I wanted to find the biaxial strain in the (100) plane at which AlGa2InSb4 (P-4m2) has a density of 5.330 g/cm³, give or take 0.006 g/cm³, and used PET-MAD-S 1.6 in UPET 0.3.1 to get there. The only settings I can do runs at are -1.5, -1, -0.5 and 0 %.

First I tried -1 %. That gives 5.294 g/cm³.

So far the value is too low. We know that stretching a crystal usually lowers its density, so the next setting I tried was -1.5 %. It gave 5.331 g/cm³.

That meets the target: at -1.5 % I get 5.331 g/cm³, after two runs in total.